The band gap across crystals that contain fluorine and the search for a desired value

Which of 16 crystals that contain fluorine attains a band gap of 1.86 eV, within a tolerance of 0.30 eV? Candidates are calculated in turn, at the optB88-vdW level in CP2K.

The following table lists the known mean atomic mass of all candidates.

```
candidate	structure	mean atomic mass (u)
AlAgNF	P3m1	42
La2CF	R-3m	77
Cs2PtCl3F3	Fmm2	69
SnAsF	P3m1	71
CsCdF3	cubic perovskite	60
LuYF6	Fm-3m	47
NaCuF2	P4/mmm	31
NaHF2	R-3m	15
Cd3BrCl3F2	Fmm2	62
Na4ClF3	Pm-3m	23
LaYCF	R-3m	65
NaBF4	Cmcm	18
K2NaScF6	Fm-3m	26
K2NaRhF6	Fm-3m	32
TiCl2F2	Cmmm	31
AuBiNF	P3m1	110
```

In earlier results for crystals that contain fluorine, the mean atomic masses and band gaps have mostly moved in opposite directions, a higher mean atomic mass usually meaning a smaller band gap. The selection follows this pattern.

The first candidate is Cd3BrCl3F2, whose band gap comes out at 2.32 eV. Being too high, the result points towards a higher mean atomic mass. The choice falls on Cs2PtCl3F3 (69 u), which gives 1.73 eV. The result agrees with the target of 1.86 eV to within the tolerance, so this crystal is the one required.